For Cu3N (ReO3 type) I look for the strain along [001] under uniaxial stress that brings the mean nearest-neighbour distance to 1.877 Å, give or take 0.001 Å, using PBEsol in VASP. The settings available to me are -1, -0.5, 0, +0.5 and +1 %, and no others.

Starting point: 0 %, giving 1.885 Å. The value so far is too high. Since stretching a crystal usually moves its atoms apart, I moved to -0.5 %, which gives 1.881 Å. From a straight line through the last two runs the target should lie at about -1.00 %. At -1 %, the closest I can use, I get 1.877 Å. The result matches the target of 1.877 Å closely enough, so I end the search.